# Finding the biaxial strain in the (0001) plane that gives Ga3PO7 (R3m) a desired band gap

At which biaxial strain in the (0001) plane does the band gap of Ga3PO7 (R3m) come to 2.73 eV, within 0.03 eV? We settle this by calculations with PBE in VASP. Calculations are available only at the following settings: 0, +1, +2 and +3 %.

Starting at 0 %, the result is 3.08 eV.

Starting at the limit of the range, the first run gave too high a value. The remaining settings all lie on one side of it. Of these, +1 % comes next. Its run gives 2.95 eV.

The last two runs, joined by a straight line, suggest about +2.7 %. We therefore try +3 %, the nearest available setting, which gives 2.67 eV.

Since the results at +1 % and +3 % bracket the target, the next run is at +2 %, in between, and it yields 2.82 eV.

Between +2 % and +3 % the result passes through 2.73 eV, but no available setting lies close enough to it. The best we can offer is +3 %, which gives 2.67 eV. If the results change linearly between the two settings, the target would be met at about +2.6 %.